We search 11 crystals of four elements for an effective electron mass of 0.591 mₑ within 0.020 mₑ, running r2SCAN in VASP on one candidate after another.

Earlier calculations give the band gap of each candidate, as listed below.

```
candidate           band gap (eV)
AlGa3Ag4Te8 (C2)            0.875
LuScIn2N4 (Cm)              1.692
Pb4TeSeS2 (I-4m2)           0.430
ZnCdHgSe3 (Cm)              0.556
CsKGe2Br6 (Pm)              3.465
Mg2SiGeAs4 (I-4)            1.450
Rb2InAgCl6 (Fm-3m)          1.521
AlGa3Sb3P (R3m)             0.337
NaLuSeS (I4_1md)            2.315
CaSn2PbO6 (Fm-3m)           2.402
La2In2N3F3 (Pm)             1.756
```

The choice draws on earlier results for crystals of four elements: where the band gap is larger, the effective electron mass is mostly larger as well. First, Pb4TeSeS2 yields 0.168 mₑ. That is too low, so the next candidate has a larger band gap: NaLuSeS, at 2.315 eV. It gives 0.369 mₑ. To raise the value, we pick a crystal with a larger band gap, CsKGe2Br6 at 3.465 eV. It gives 0.593 mₑ. This crystal satisfies the target of 0.591 mₑ within the tolerance, and the search closes after three runs.